Screening crystals that contain chromium for a chosen longitudinal speed of sound

Out of 14 crystals that contain chromium, which has a longitudinal speed of sound of 6.017 km/s, within 0.200 km/s? I computed candidates one after another with r2SCAN in the unnamed code.

Here are the candidates with their volume per atom, taken from earlier calculations:

| candidate | volume per atom (Å³) |
|---|---|
| V2CrRh5 (Amm2) | 13.436 |
| CsLiCrO4 (F-43m) | 19.087 |
| Cr2Pd5Pt (I4/mmm) | 14.724 |
| CrReO4 (P-43m) | 13.961 |
| ZnCr2O4 (I4_1/amd) | 10.273 |
| CrPd4 (I4/m) | 14.833 |
| V2CrFe (Heusler) | 11.756 |
| Cr3Ge2 (P-6m2) | 13.680 |
| MgCr2O4 (I4_1/amd) | 10.330 |
| Cr2N (P-31m) | 9.468 |
| Cr2Al (I4/mmm) | 12.351 |
| CsCrS2 (R-3m) | 23.123 |
| KCrS2 (R-3m) | 20.416 |
| CrMoCN (P-6m2) | 9.138 |

For crystals that contain chromium, previous calculations show volume per atom and longitudinal speed of sound mostly moving in opposite directions: a larger volume per atom, a lower longitudinal speed of sound. The choice follows from that.

CrPd4 goes first and gives a longitudinal speed of sound of 4.638 km/s.

Too low. A smaller volume per atom should help, so the next candidate is V2CrFe, with a volume per atom of 11.756 Å³. It gives 7.445 km/s.

A straight line through the last two results puts the target at a volume per atom of about 13.321 Å³. Closest among those left is V2CrRh5 (13.436 Å³), which gives 6.203 km/s.

So this one matches 6.017 km/s, and the search ends here.